**Search among films that contain oxygen for a set electron affinity**

Using SIESTA 5.4.2 with LDA, candidates among 9 films that contain oxygen are calculated one by one until one has an electron affinity of 3.467 eV, within 0.100 eV. All calculations start from structures relaxed with PBEsol. From previous calculations, the band gap of each candidate is listed below.

```
candidate         crystal structure    film  band gap (eV)
MgZnCd2O4(11-20)               P3m1   6.8 Å           1.03
Ag2CO3(001)                  P2_1/m   9.8 Å           1.14
NbAlO4(010)                    Pnc2  11.5 Å           2.86
ZrHfO4(010)                  P2_1/c   4.8 Å           4.30
In2Si2O7(110)                  C2/m   5.2 Å           1.89
YAlO3(100)                     Pnma  10.7 Å           3.56
HfGeO4(001)                  I4_1/a  10.4 Å           3.69
SiGeO4(010)                    Cmmm   9.2 Å           1.93
GeO2(100)                    rutile   4.4 Å           2.51
```

Guide for the choice: in earlier results for films that contain oxygen, a larger band gap mostly comes with a smaller electron affinity. Beginning with SiGeO4(010) gives 5.897 eV. The result is above target. Next comes ZrHfO4(010), whose band gap is larger at 4.30 eV, and it gives 3.448 eV. Close enough to 3.467 eV, so this crystal is the answer. Stopped after two runs.